The target is a density of 6.329 g/cm³ for Ga2In2AsN3 (P3m1), to within 0.004 g/cm³. Runs with PBEsol in VASP 6.6.1 at different values of the strain along [0001] under uniaxial stress are used to locate it. The available settings for this search are -1.6, -0.8, 0, +0.8 and +1.6 %, so the answer has to be taken from these alone.

The first run, at 0 %, gives 6.308 g/cm³. Because stretching a crystal usually lowers its density, a result that is too low tells us which side of the range to try next. We therefore choose -1.6 % and obtain 6.349 g/cm³. A straight line through the last two runs reaches the target at about -0.82 %. The nearest available setting is -0.8 %, which gives 6.329 g/cm³. The result is close enough to the target of 6.329 g/cm³, and the search stops after three runs.